Determination of the strain along [001] under uniaxial stress at which Cu2ZnSnS4 (I-42m) attains a target uniaxial stress

The strain along [001] under uniaxial stress at which the uniaxial stress of Cu2ZnSnS4 (I-42m) reaches -0.81 GPa, within 0.09 GPa, was sought by calculations at the r2SCAN level with VASP 6.6.1. No runs can be carried out except at -1.6, -0.8, +0.8 and +1.6 %.

The first run, at +0.8 %, gave 0.44 GPa. So far the result is too high. It is known that more stretching needs more tensile stress. Accordingly, -0.8 % is chosen as the next setting, and -0.43 GPa is obtained. A straight line through the last two runs reaches the target at about -1.50 %. The nearest available setting, -1.6 %, was used next and gave -0.86 GPa. This lies within the tolerance, and the search is ended.